The aim is to find the pressure at which GaCuO2 (R-3m) has an elastic constant C11 of 250 GPa, to within 6 GPa. Each run uses PET-OMAD-S in UPET 0.3.1. No setting other than 0, 5, 10, 15 and 20 GPa is available for a run.

A first calculation at 0 GPa yields 235 GPa.

A value too low at the extreme setting leaves settings on one side only. Of these, 5 GPa comes next. Its result is 264 GPa. No available setting reaches the target of 250 GPa within the tolerance. It lies between the results for the neighbouring settings 0 GPa and 5 GPa. The closer of these is 5 GPa, which gives 264 GPa. By linear interpolation, the target would be reached at about 2.6 GPa.